Question: which of the 17 crystals that contain tellurium has a Debye temperature of 129.86 K, within 6.00 K? The Debye temperature is calculated with PBE in VASP 6.6.1, one candidate at a time.

Volume per atom of the candidates, from earlier calculations:

```
candidate          volume per atom (Å³)
Zn3Te2Se (P3m1)                    27.5
MgCdTe2 (R3m)                      35.4
Hg4Te3Se (P-43m)                   35.3
MgCd4TeS4 (I-4m2)                  27.2
CdPbTeSe (R3m)                     29.3
MgTe (P6_422)                      30.4
BaZn2TeC (P3m1)                    22.8
ZnCd3Te3Se (R3m)                   32.9
Tl2Te5 (I4/m)                      37.7
CsKTe3 (Cmc2_1)                    43.5
ZnCd4TeSe4 (R3m)                   29.8
Rb2TeBr6 (Fm-3m)                   37.9
Mg3TeSeS (P3m1)                    27.8
Ge4TeS3 (Pm-3m)                    22.2
Zn5Te3Se2 (I-4m2)                  27.1
Hg4TeSeS2 (P3m1)                   30.4
TeSe5 (C2)                         29.8
```

Trend for crystals that contain tellurium from earlier results: larger volume per atom, mostly lower Debye temperature. The candidates are chosen accordingly.

1. First, Tl2Te5. Result: 91.45 K.
2. Since the last result is too low, the next candidate has a smaller volume per atom: Hg4Te3Se, at 35.3 Å³, giving 131.62 K.

This meets the target of 129.86 K, so the search ends with this crystal.